The goal here is to find, among 13 films that contain oxygen, a crystal with an electron affinity of 1.45 eV, within 0.20 eV. Each candidate is calculated separately with PBEsol in Quantum ESPRESSO. Earlier calculations give the mean nearest-neighbour distance for every candidate, as shown in the following table.

<table>
<tr><th>candidate</th><th>crystal structure</th><th>film</th><th>mean nearest-neighbour distance (Å)</th></tr>
<tr><td>HfO2(001)</td><td>I4_1/amd</td><td>7.8 Å</td><td>2.06</td></tr>
<tr><td>TiSnO4(100)</td><td>Pmn2_1</td><td>6.2 Å</td><td>1.88</td></tr>
<tr><td>Na2O(111)</td><td>–</td><td>13 Å, Na at the surface</td><td>2.39</td></tr>
<tr><td>V2SeO4(010)</td><td>–</td><td>12 Å, Se at the surface</td><td>1.76</td></tr>
<tr><td>YAlO3(100)</td><td>Pnma</td><td>8.0 Å</td><td>1.94</td></tr>
<tr><td>MgNiO2(11-20)</td><td>R-3m</td><td>4.5 Å</td><td>1.98</td></tr>
<tr><td>SnO2(101)</td><td>rutile</td><td>10.7 Å</td><td>2.03</td></tr>
<tr><td>Ba3In2O6(101)</td><td>I4/mmm</td><td>4.1 Å</td><td>2.23</td></tr>
<tr><td>Li2NbBiO6(11-20)</td><td>R-3</td><td>7.8 Å</td><td>1.93</td></tr>
<tr><td>PbO2(100)</td><td>Pbcn</td><td>5.1 Å</td><td>2.05</td></tr>
<tr><td>LaOF(11-20)</td><td>R-3m</td><td>8.0 Å</td><td>2.35</td></tr>
<tr><td>SrCa3O4(010)</td><td>C2/m</td><td>6.9 Å</td><td>2.23</td></tr>
<tr><td>RbKCu2O4(010)</td><td>Amm2</td><td>7.0 Å</td><td>2.02</td></tr>
</table>

In earlier results for films that contain oxygen, the mean nearest-neighbour distance and the electron affinity mostly move in opposite directions, so a larger mean nearest-neighbour distance points to a smaller electron affinity. This guides the choice.

We begin with HfO2(001). Its electron affinity comes out as 2.14 eV.

That is too high. Moving to a larger mean nearest-neighbour distance, we take Ba3In2O6(101), whose mean nearest-neighbour distance is 2.23 Å. Its result is 3.24 eV.

Here the rule of thumb fails: the result for Ba3In2O6(101) lies further from the target. Other things besides the mean nearest-neighbour distance matter, and we go on. Since the result is above the target, we look for a larger mean nearest-neighbour distance. Na2O(111), at 2.39 Å, gives 1.43 eV.

Since this is close enough to 1.45 eV, we have found the crystal and stop here after three runs.